# Matching a wanted minimum direct gap within films with (110) faces

Question: which of 8 films with (110) faces has a minimum direct gap of 0.883 eV, within 0.200 eV? The minimum direct gap is calculated one candidate at a time with r2SCAN in the unnamed plane-wave code. The candidates and their mean nearest-neighbour distances, as found in earlier calculations, are as follows.

```
candidate	crystal structure	film	mean nearest-neighbour distance (Å)
BaSe(110)	rock salt	6.9 Å	3.254
HfNiGe(110)	half-Heusler	8.2 Å	2.442
Li2SiO3(110)	Cmc2_1	13.7 Å	1.696
ZnTe(110)	zinc blende	17.3 Å	2.618
InSb(110)	zinc blende	13.9 Å	2.826
In5Sb3P2(110)	–	12 Å, P at the surface	2.701
ScN(110)	zinc blende	5.1 Å	2.036
LiF(110)	rock salt	10.1 Å	1.931
```

Earlier results for films with (110) faces show that those with a larger mean nearest-neighbour distance mostly have a smaller minimum direct gap. This guides the choice of the next candidate.

Run 1, Li2SiO3(110): 5.327 eV.

To bring the value down, ZnTe(110) is chosen for its larger mean nearest-neighbour distance (2.618 Å). Result: 2.065 eV.

Drawing a straight line through the last two results gives about 2.952 Å for the mean nearest-neighbour distance. Of those left, InSb(110) (2.826 Å) is nearest: 0.795 eV.

The result is close enough to 0.883 eV, and the search ends with this crystal.